**Finding the biaxial strain in the (001) plane that gives Pt2Si (I4/mmm) a chosen basal-plane Drude plasma energy**

The goal here is to find the biaxial strain in the (001) plane at which Pt2Si (I4/mmm) has a basal-plane Drude plasma energy of 6.161 eV, within 0.009 eV. We answer this with PBEsol, using the unnamed plane-wave code. The runs can only be made at the following settings: -1, -0.5, 0, +0.5 and +1 %.

We start at 0 %. This gives 6.052 eV. We are below the target, but one run cannot tell us the direction. A second run at -1 % gives 6.158 eV. This meets the tolerance, and the search finishes.